**Search among crystals of space group R3 for a given mean nearest-neighbour distance**

The task is to find which of 9 crystals of space group R3 has a mean nearest-neighbour distance of 2.6657 Å, within 0.0200 Å. The mean nearest-neighbour distance is calculated for one candidate at a time with SevenNet-l3i5 in SevenNet.

The following table gives the known mean atomic mass of each candidate.

| candidate | mean atomic mass (u) |
|---|---|
| AlGa6Sb7 | 92.7 |
| Co3NiO6 | 33.1 |
| ZrZn2GeO6 | 39.1 |
| TiZn2GeO6 | 34.7 |
| Ba3MgZn2B3O9F3 | 38.1 |
| CoNi2TeO6 | 40.0 |
| HfZn2GeO6 | 47.8 |
| CrFeCo6Si8 | 42.9 |
| LuSc2AlO6 | 38.8 |

In earlier work on crystals of space group R3, crystals with a higher mean atomic mass have mostly shown a larger mean nearest-neighbour distance. The next candidate is chosen with this in mind.

The first calculation, for LuSc2AlO6, yielded 2.0015 Å. Too low. Following the rule of thumb, AlGa6Sb7 was chosen next for its higher mean atomic mass of 92.7 u, and it gave 2.6738 Å. This identifies the crystal in question, and no further candidates were examined.